# Search for the share of In replaced by Ga that gives InP (zinc blende) the wanted Poisson's ratio

The aim is to find the share of In replaced by Ga at which InP (zinc blende) has a Poisson's ratio of 0.275 (within 0.002), using PBE calculations carried out with VASP. At 0, 25, 50, 75 and 100 %, and at no other setting, runs could be performed.

The search begins at 100 %, where the result is 0.227. At the outermost setting the value already fell short of the target, which leaves settings on one side only. Of these, 75 % is run next, with a result of 0.242. From a straight line through the two most recent results, the target should be met at roughly 20 %. At 25 %, the nearest available setting, the result is 0.267. A linear estimate from the last two points puts the target near 9 %, so the next run is at 0 %, the closest available setting. It yields 0.276. With 0.276 at 0 %, the target is met after four runs.